Target: an effective electron mass of 0.458 mₑ, within 0.020 mₑ, among 14 crystals that contain cadmium. Candidates are calculated sequentially with PBE in CP2K. Values of minimum direct gap from earlier calculations are available for all candidates:

```json
[
  {"candidate": "LiCdAsO4 (I-4)", "minimum direct gap (eV)": 3.010},
  {"candidate": "ZrTa2CdO8 (Cm)", "minimum direct gap (eV)": 3.350},
  {"candidate": "Cs4CdHgTe2 (R-3m)", "minimum direct gap (eV)": 1.784},
  {"candidate": "Mg2Zn3CdO6 (P3m1)", "minimum direct gap (eV)": 0.496},
  {"candidate": "CdSn4Te2S3 (R3m)", "minimum direct gap (eV)": 0.685},
  {"candidate": "CdPbSe2 (P-4m2)", "minimum direct gap (eV)": 1.121},
  {"candidate": "K6CdCl8 (Fm-3m)", "minimum direct gap (eV)": 4.124},
  {"candidate": "CdSb2 (Pna2_1)", "minimum direct gap (eV)": 0.527},
  {"candidate": "CdSnO3 (R-3)", "minimum direct gap (eV)": 0.878},
  {"candidate": "CdPbTeSe (P3m1)", "minimum direct gap (eV)": 1.002},
  {"candidate": "Mg2Zn5CdS8 (R3m)", "minimum direct gap (eV)": 1.669},
  {"candidate": "Zn3Cd4Te6Se (R3m)", "minimum direct gap (eV)": 0.420},
  {"candidate": "CdSe (wurtzite)", "minimum direct gap (eV)": 0.517},
  {"candidate": "Cd6Te4SeS (P3)", "minimum direct gap (eV)": 0.321}
]
```

In earlier results for crystals that contain cadmium, crystals whose minimum direct gap is larger mostly have an effective electron mass that is larger as well. This trend steers the search. For the first candidate, ZrTa2CdO8, the result is 1.183 mₑ. As the value exceeds the target, a crystal with a smaller minimum direct gap is chosen next. This is Zn3Cd4Te6Se, at 0.420 eV, and the result is 0.052 mₑ. A linear estimate from the last two results suggests a minimum direct gap of roughly 1.472 eV. The nearest remaining candidate is Mg2Zn5CdS8, at 1.669 eV, which yields 0.178 mₑ. Too low. The next choice is LiCdAsO4, whose minimum direct gap of 3.010 eV is larger, and it yields 0.462 mₑ. That matches the target within the tolerance, and the search stops.